Calculations with PBE, performed in Quantum ESPRESSO, are used to determine the thickness of a film with (10-10) faces at which ZnS (wurtzite) attains a band gap of 2.447 eV, within 0.002 eV. Before these calculations, the structures had been relaxed with LDA. The admissible settings for a run are limited to 6.5, 9.7, 13 and 16.2 Å.

The search begins at 6.5 Å, where the result is 2.530 eV. At the limit of the range the value obtained was higher than required. The search therefore moves inward to 9.7 Å, for which the calculation gives 2.474 eV. The direction was correct, though the step was too small. At 13 Å, further along, the result is 2.451 eV. Since the last step moved toward the target without reaching it, the setting is taken further, to 16.2 Å, giving 2.446 eV. As this is within the tolerance of the target value, no further runs were made. The search required four runs.